# Tuning the density of Ti3WO8 (C2/m) by biaxial strain in the (001) plane

At which biaxial strain in the (001) plane does the density of Ti3WO8 (C2/m) come to 5.707 g/cm³, within 0.006 g/cm³? I settle this with PET-OMat-S calculations in UPET 0.3.1. The protocol allows runs at -1, 0, +1 and +2 % and at no other settings.

The first run, at 0 %, gives 5.666 g/cm³. The last run left the value too low. Given that stretching a crystal usually lowers its density, the next setting should be −1 %. With it I get 5.711 g/cm³. With this the target is met, and I close the search after two runs. Interpolated between the runs, the value of exactly 5.707 g/cm³ lies at about −0.91 %.